I had 8 crystals of three elements and wanted one with a band gap of 6.26 eV, give or take 0.10 eV. Using HSEsol in VASP 6.6.1, I calculated the band gap for one candidate after another. The structures themselves come from an earlier relaxation with PBEsol.

For every candidate, the mean atomic mass is already known:

| candidate | structure | mean atomic mass (u) |
|---|---|---|
| NbVO5 | Cm | 31.98 |
| LiTaO3 | R3c | 47.18 |
| Ga2InN3 | P3m1 | 49.38 |
| SrCdF4 | R-3m | 46.00 |
| HfPbO3 | cubic perovskite | 86.74 |
| Si2SnO6 | C2 | 30.10 |
| AlIn3P4 | P3m1 | 61.92 |
| RbAuTe2 | P6_3/mmc | 134.41 |

In earlier results for crystals of three elements, a higher mean atomic mass is mostly paired with a smaller band gap. I used that pattern to decide which candidate to try.

1. The search opens with HfPbO3, whose band gap turns out to be 3.44 eV.
2. Since the value is too low, I chose SrCdF4, with a mean atomic mass of 46.00 u, which is lower. The result is 6.19 eV.

This is the crystal I was looking for, and the search ends after two runs.